Screening the Debye temperature of crystals of two elements

The candidates are 13 crystals of two elements, and the target is a Debye temperature of 468.1 K, within 10.0 K. Calculations with MACE-MPA-0 in MACE treat them one at a time. Each candidate comes with a known mean atomic mass, listed here.

| candidate | mean atomic mass (u) |
|---|---|
| SiO2 (P4_12_12) | 20.03 |
| MoSb (CsCl type) | 108.86 |
| Si3Ge (R-3m) | 39.22 |
| Ta6C5 (C2/m) | 104.16 |
| InN (wurtzite) | 64.41 |
| PtBi2 (I4/mmm) | 204.35 |
| LaN (rock salt) | 76.46 |
| HfPd (CsCl type) | 142.46 |
| PtSb2 (Pa-3) | 146.20 |
| CaEu (WC type) | 96.02 |
| SrHg (CsCl type) | 144.11 |
| CoCu (WC type) | 61.24 |
| SrO (zinc blende) | 51.81 |

Within crystals of two elements, those with a higher mean atomic mass have mostly shown a lower Debye temperature in earlier results, and the selection follows this rule.

The search opens with SiO2, at 555.2 K. This is too high, so a crystal with a higher mean atomic mass is next: SrO, with 51.81 u. It gives 237.3 K. A linear estimate from the last two results places the target near a mean atomic mass of 28.74 u. The closest remaining candidate is Si3Ge (39.22 u), which yields 462.0 K. This is the crystal sought, and the search ends.